We sought, among 11 crystals that contain manganese, a crystal with a net spin moment per atom of 1.2 μB to within 0.1 μB. Candidates were calculated one after another with optB88-vdW using SIESTA.

The volume per atom of each candidate, known from earlier calculations, is listed in the following table.

| candidate | volume per atom (Å³) |
|---|---|
| MnNi3 (Cu3Au type) | 11.098 |
| MnBi2Te4 (R-3m) | 32.908 |
| MnZnO2 (Pmc2_1) | 12.851 |
| MnZn (CsCl type) | 13.118 |
| NaMn2InTe4 (I-42m) | 34.444 |
| MnBiTe3 (C2/m) | 31.004 |
| NaMn2InSe4 (I-42m) | 27.673 |
| MnCl2 (C2/m) | 22.508 |
| MnAu2 (I4/mmm) | 17.007 |
| Mn2FePd (P4/mmm) | 13.093 |
| MnCl2 (R-3m) | 22.551 |

Among crystals that contain manganese, a larger volume per atom has mostly been found together with a smaller net spin moment per atom in earlier results, and the selection of candidates was guided accordingly.

We began with MnCl2 (C2/m), for which the net spin moment per atom is 0.0 μB. With the value below the target, the search moved to MnNi3, a crystal with a smaller volume per atom (11.098 Å³), which gives 1.1 μB. This agrees with the target of 1.2 μB within the tolerance, so this crystal is the one sought, identified after two runs.